**Screening crystals that contain silicon for a chosen shear modulus**

The aim was to find, among 15 crystals that contain silicon, one whose shear modulus is 47.0 GPa to within 4.0 GPa. I used r2SCAN in VASP and calculated one candidate at a time. Values of the volume per atom from earlier calculations are available for all candidates. They are listed here.

```
candidate	volume per atom (Å³)
BaSi2 (P4_132)	25.5
CdSiAsP (I2_12_12_1)	22.5
Si3Ge (P-4m2)	20.7
SiO2 (I-42d)	15.0
HfNiSi (half-Heusler)	15.8
ZrHfSiGeO8 (I-4m2)	11.2
Ga4Si2SeS (I-4)	22.3
Si2GeO6 (C2)	12.9
SrAlSiH (P3m1)	19.1
Ga4SiGeSe2 (I-4)	23.4
SiGe3C4 (P-43m)	11.6
CoSi (CsCl type)	10.5
Sr2Si (antifluorite)	37.0
Ba2Si (antifluorite)	43.2
Ca3SiSe (Imma)	31.1
```

I relied on a trend seen in earlier results for crystals that contain silicon: where the volume per atom is larger, the shear modulus mostly falls.

My first calculation was for SiGe3C4. The result is 168.4 GPa. That is too high, so I turned next to a crystal with a larger volume per atom: Sr2Si, whose volume per atom is 37.0 Å³. It gives 19.7 GPa. A straight line through the last two results puts the target at a volume per atom of about 32.3 Å³. Of the remaining candidates, Ca3SiSe comes closest (31.1 Å³), and it gives 13.7 GPa. The rule of thumb failed for Ca3SiSe, whose result moved away from the target. The volume per atom is not the only factor, so I went on with the search. Since the result is too low, the next candidate has a smaller volume per atom. I chose Ga4SiGeSe2 (23.4 Å³), which gives 36.5 GPa. A straight line through the last two results puts the target at a volume per atom of about 19.9 Å³. Of the remaining candidates, SrAlSiH comes nearest, at 19.1 Å³. It gives 44.6 GPa. This crystal is the one I was looking for.